Biaxial strain in the (100) plane as a control on the volume per atom of Nb3W (P4/mmm)

This search targets a volume per atom of 17.71 Å³, within 0.01 Å³, for Nb3W (P4/mmm). The variable is the biaxial strain in the (100) plane, and revPBE calculations in SIESTA supply each value. Only the settings -0.8, 0, +0.8 and +1.6 % enter the calculations, so the answer must come from among them.

The search starts at 0 %, where the result is 17.80 Å³. The value so far is too high. Since stretching a crystal usually gives it more volume, the search moves to −0.8 %, which gives 17.70 Å³. With this result inside the tolerance, the search concludes.